For AlB3P2N2 (P3m1), we are looking for the biaxial strain in the (0001) plane that gives a density of 2.79 g/cm³ within 0.01 g/cm³. Each run is a PBE+D3(BJ) calculation in VASP. For now, the set of settings we can run is limited to -2.4, -1.2, 0, +1.2 and +2.4 %.

We started at 0 % and got 2.92 g/cm³. So far the result is too high. Since stretching a crystal usually lowers its density, we moved to +1.2 % next, and that gave 2.85 g/cm³. From the last two points, a straight line hits the target at roughly +2.2 %. The closest setting on offer is +2.4 %, with a result of 2.79 g/cm³. That is within the tolerance, so the search ends here after three runs.